For ZrNbP (Pnma), the biaxial strain in the (001) plane is sought that gives a strain normal to the plane of 1.50 %, with a tolerance of 0.10 %. All runs use PBEsol in GPAW. The protocol allows calculations at -2.4, -1.2, +1.2 and +2.4 % and at no intermediate or further settings.

At +2.4 % the first result is −1.44 %. The current result is too low. It is known that a crystal that is stretched in a plane usually gets thinner across it, so the search moves to −1.2 %, where the value is 0.75 %. Drawing a straight line through the two latest results puts the target near −2.4 %, so the next run is at −2.4 %. It gives 1.54 %. The result agrees with the target of 1.50 % to within the tolerance, so the search is complete after three runs.

All calculations performed are summarised in the following table, in chronological order.

| strain (%) | normal strain (%) |
|---|---|
| 2.4 | −1.44 |
| −1.2 | 0.75 |
| −2.4 | 1.54 |